# The biaxial strain in the plane normal to [001] at which AlN (zinc blende) reaches a target energy above the undeformed crystal

This section looks at the energy above the undeformed crystal of AlN (zinc blende). We look for the biaxial strain in the plane normal to [001] where it equals 1.9 meV/atom, within 0.6 meV/atom. All runs use r2SCAN in the unnamed code. The runs are limited to -2.5, -2, -1.5, -1 and −0.5 %.

The first result, at −0.5 %, is 0.5 meV/atom.

The value so far is too low. We know that the energy rises as the crystal is deformed further. So the next run used −1.5 %. It gave 4.6 meV/atom.

The results at −1.5 % and −0.5 % are on either side of the target. We try −1 %, which lies between them. This gives 2.0 meV/atom.

That is close enough to the target of 1.9 meV/atom. The search stops here.

Table of all runs, in the order they were carried out:

\begin{tabular}{lr}
\hline
strain (\%) & energy above the undeformed crystal (meV/atom) \\
\hline
-0.5 & 0.5 \\
-1.5 & 4.6 \\
-1 & 2.0 \\
\hline
\end{tabular}